We want an in-plane stress of 5.032 GPa for Si5Ge7 (P3m1), within 0.500 GPa. The setting to change is the biaxial strain in the (10-10) plane. All runs are PBEsol calculations in VASP 6.6.1. We can only run the calculation at -3, -1.5, +1.5 and +3 %. No other settings are available.

At -1.5 %, the first run gives -2.738 GPa. So far the result is too low. Because more stretching needs more tensile stress, the next setting is +1.5 %. It gives 2.458 GPa. We draw a straight line through the last two results. It meets the target near +3.0 %. We run at +3 %, the closest setting, and get 4.737 GPa. That is close enough. +3 % gives 4.737 GPa, which matches the target of 5.032 GPa.